**Finding a crystal with the right band gap among crystals of space group C2/m**

Using RPBE+D3 in VASP 6.6.1, we calculate the band gap of one candidate at a time, looking among 11 crystals of space group C2/m for one that gives 3.0 eV within 0.1 eV. The structures used here were relaxed beforehand with PBE+D3(BJ), another method. The table below gives the mean atomic mass of each candidate, which we know beforehand.

```
candidate   mean atomic mass (u)
SnSeS                       76.6
ZnCdBr4                     82.9
CdTe3N                     101.8
LiBiCl4                     59.6
ZnCdCl4                     53.3
CdAsTe3                    114.0
As2Se3                      77.4
CdPTe3                     105.2
BiI                        167.9
Bi4AsTe4Cl                 145.7
CdSbTe3                    123.4
```

Earlier results for crystals of space group C2/m show that those with a higher mean atomic mass mostly have a smaller band gap. We can use this to guide our choice. The first candidate is CdPTe3, and its band gap comes out as 0.3 eV. Too low. The next candidate should have a lower mean atomic mass, so we take ZnCdCl4, at 53.3 u, and get 3.9 eV. From a linear estimate through the last two points, the target lay near a mean atomic mass of 66.3 u. The nearest candidate left was LiBiCl4, with 59.6 u. Its result was 2.9 eV. This lies within the tolerance, so the search ends with this crystal.